At which biaxial strain in the (001) plane does the mean nearest-neighbour distance of ZnCu2GeSe4 (I-42m) come to 2.4003 Å, within 0.0007 Å? This is answered with calculations in Quantum ESPRESSO 7.5, using PBEsol. We can run calculations at the following settings only: 0, +1, +2 and +3 %.

The first setting tried is 0 %. The calculation gives 2.3853 Å. The last value was too low. It is known that stretching a crystal usually moves its atoms apart. We therefore try +2 %. With this setting the result is 2.3949 Å. A straight line through the last two runs reaches the target at about +3.1 %. The nearest available setting is +3 %. It gives 2.4002 Å. The result falls inside the tolerance. The search is complete.